## Choice of the strain along [110] under uniaxial stress for a wanted band gap in SiO2 (P4_32_12)

The band gap of SiO2 (P4_32_12) is to be brought to 8.055 eV, within 0.003 eV. The required strain along [110] under uniaxial stress is found by runs with PBE0@PBE, done in GPAW. Relaxation of the structures was done beforehand, with PBE. Only the settings -2, -1, 0, +1 and +2 % are available for runs.

The search is started at 0 %. The result is 8.028 eV. This is too low. From one run, the direction is not known. So a second run is made at +2 %. It gives 7.979 eV. A straight line through the last two runs reaches the target at about −1.1 %. The nearest available setting is −1 %. It gives 8.048 eV. The last change helped, but not enough. So the search goes further, to −2 %. There, 8.065 eV is found. No setting meets the tolerance. The target of 8.055 eV lies between the results of −2 % and −1 %, which are neighbours among the available settings. Neither result is close enough. The nearest is obtained with −1 %, at 8.048 eV. A straight line between the two results reaches the target at about −1.4 %.

All runs described above are listed below in the order in which they were made.

| strain (%) | band gap (eV) |
|---|---|
| 0 | 8.028 |
| 2 | 7.979 |
| −1 | 8.048 |
| −2 | 8.065 |